**Choosing the pressure for a set mean nearest-neighbour distance in SrTiO3 (cubic perovskite)**

The task is to find the pressure at which SrTiO3 (cubic perovskite) has a mean nearest-neighbour distance of 2.1025 Å, within 0.0008 Å. The calculations use r2SCAN in VASP 6.6.1. Runs are possible only at 0, 1.5, 3 and 4.5 GPa.

A first calculation at 0 GPa yields 2.1187 Å. So far the value is too high. It is known that pressure usually brings the atoms closer together. This points to 3 GPa as the next setting. The result is 2.1079 Å. Joined by a straight line, the last two runs reach the target at about 4.5 GPa. So the next run is at 4.5 GPa, the nearest setting available. It gives 2.1027 Å. This lies within the tolerance. The search ends after three runs.